# Identification of a crystal of prescribed maximum zone-centre phonon frequency without LO shift among crystals of space group I-4m2 that contain phosphorus

Among 11 crystals of space group I-4m2 that contain phosphorus, the one with a maximum zone-centre phonon frequency without LO shift of 360.7 cm⁻¹, within 20.0 cm⁻¹, was sought. The maximum zone-centre phonon frequency without LO shift was calculated for one candidate at a time with r2SCAN in VASP. The following table gives the mean nearest-neighbour distance of the candidates, taken from earlier calculations.

\begin{tabular}{lr}
\hline
candidate & mean nearest-neighbour distance (Å) \\
\hline
Al2GaAs2P & 2.418 \\
Ga3Sb2P & 2.532 \\
GaB2PN2 & 1.782 \\
In3BiP2 & 2.640 \\
B3AsP2 & 1.986 \\
AlIn2SbP2 & 2.535 \\
AlIn2AsP2 & 2.490 \\
In3Sb2P & 2.718 \\
Al3As2P & 2.419 \\
In3P2N & 2.388 \\
Ga2InAsP2 & 2.424 \\
\hline
\end{tabular}

In the search, use was made of the tendency, seen in earlier results for crystals of space group I-4m2 that contain phosphorus, of a larger mean nearest-neighbour distance to go mostly with a lower maximum zone-centre phonon frequency without LO shift.

The first candidate is In3BiP2, whose maximum zone-centre phonon frequency without LO shift was calculated as 298.3 cm⁻¹.

This result is too low, so a candidate with a smaller mean nearest-neighbour distance was taken next: AlIn2SbP2, with a mean nearest-neighbour distance of 2.535 Å. It gave 378.8 cm⁻¹.

With this, the sought crystal was found after two runs in total.